HfSnSe2S2 (P3m1): mean nearest-neighbour distance controlled by biaxial strain in the (0001) plane

A series of PBE+D3(BJ) calculations with GPAW was used to identify the biaxial strain in the (0001) plane at which the mean nearest-neighbour distance of HfSnSe2S2 (P3m1) comes to 2.589 Å, within 0.002 Å. Calculations are available only at the following settings: -3.6, -2.4, -1.2 and 0 %.

The first setting, 0 %, gives a value of 2.609 Å. It is known that stretching a crystal usually moves its atoms apart. As the value so far was too high, the search moved to -2.4 %, where the result was 2.588 Å. This lies within the tolerance of the target value, and the search therefore stops here. Interpolated between the runs, exactly 2.589 Å would be attained at roughly -2.29 %.